Here's the question. At what pressure does the lattice parameter b of Ba3ZrTi2O9 (Cmm2) reach 17.18 Å, within 0.02 Å? We answer it with PET-OMat-S calculations in UPET 0.3.1. Runs are possible at 0, 2.5, 5, 7.5 and 10 GPa. That's the full list.

We start at 0 GPa. That gives 17.28 Å. The last value was too high. We know pressure usually shortens the lattice parameters. That tells us the side to search. 5 GPa is next, and it gives 17.13 Å. A linear estimate from the last two runs says about 3.3 GPa. Closest available is 2.5 GPa. It gives 17.21 Å. Look at 2.5 GPa and 5 GPa. They are next to each other, and 17.18 Å lies between their results. But neither is within the tolerance. 2.5 GPa is closer, with 17.21 Å. If we join the two results with a straight line, we reach 17.18 Å at roughly 3.4 GPa.